At which biaxial strain in the (100) plane does the in-plane stress of TaSbO5 (Pm) come to −2.3 GPa, within 0.5 GPa? Calculations with LDA in VASP 6.6.1 are used to answer this. Results can be obtained for -1.6, -0.8, +0.8 and +1.6 %, and for no setting in between or beyond.

The search begins at +1.6 %, which gives 4.8 GPa. The last result is too high. Given that more stretching needs more tensile stress, the search moves to +0.8 %. This setting yields 2.3 GPa. Fitting a straight line to the last two results puts the target near −0.67 %. The run is made at −0.8 %, the nearest available setting, giving −2.2 GPa. The result lies close enough to the target of −2.3 GPa, so no further run is needed.